# Search for the thickness of a film with (010) faces that gives Sc3CoC4 (Immm) a target work function

For Sc3CoC4 (Immm), the thickness of a film with (010) faces is varied until the work function equals 3.566 eV within 0.020 eV. All runs use PBEsol in SIESTA. Runs are restricted to the settings 4.3, 6.4, 8.6 and 10.7 Å.

The search begins at 8.6 Å, which gives 3.731 eV.

Too high. Since one run does not show which way to go, 10.7 Å is tried next and gives 3.568 eV. This result lies within the tolerance, so no further runs are needed. Total: two runs.